Si7Ge4Sn3 (Cm): adjusting biaxial strain in the (010) plane to reach a given density

The task in this entry is to find the biaxial strain in the (010) plane at which the density of Si7Ge4Sn3 (Cm) comes to 3.96 g/cm³, with a tolerance of 0.01 g/cm³. I use PBE in VASP. I can only run calculations at the following settings: 0, +1.2, +2.4 and +3.6 %.

A first calculation at 0 % yields 4.12 g/cm³.

So far the result is too high. It is known that stretching a crystal usually lowers its density. This points me to +1.2 %, and that run gives 4.04 g/cm³.

From the last two runs, a straight line points to about +2.4 %. At +2.4 %, the nearest available setting, the result is 3.96 g/cm³.

With this value inside the tolerance, the search is complete after three runs.